Among 10 crystals of space group R32 that contain oxygen, one is sought whose band gap equals 1.722 eV within 0.200 eV. The candidates are calculated one after the other with AM05 in SIESTA. For each candidate, the volume per atom has already been calculated. The values are as follows.

| candidate | volume per atom (Å³) |
|---|---|
| YScAl2O6 | 9.815 |
| CdSnO3 | 13.201 |
| RbZn2BH2O3 | 14.825 |
| LiCuRu2O6 | 9.865 |
| LiCuOs2O6 | 9.995 |
| RbZn2BBr2O3 | 23.621 |
| CdSiO3 | 10.325 |
| RbZn2BCl2O3 | 21.858 |
| LiFe2CuO6 | 8.830 |
| NaLiBi2O6 | 13.388 |

Among crystals of space group R32 that contain oxygen, a larger volume per atom has in earlier results mostly gone with a larger band gap, and the search is guided accordingly.

1. For RbZn2BCl2O3, the first candidate, the calculation gives 4.200 eV.
2. Since the value is too high, a candidate with a smaller volume per atom is chosen, namely RbZn2BH2O3 (14.825 Å³). The calculation gives 4.431 eV.
3. The result for RbZn2BH2O3 moved away from the target, contrary to the rule of thumb. The volume per atom is therefore not all that determines the result. The search continues. As the value exceeds the target, the next candidate should have a smaller volume per atom. This is LiFe2CuO6, at 8.830 Å³, which gives 0.000 eV.
4. A straight line through the last two results puts the target at a volume per atom of about 11.160 Å³. Of the crystals left, CdSiO3 comes nearest, with 10.325 Å³. It gives 1.627 eV.

This crystal is therefore the one sought, and the search ends.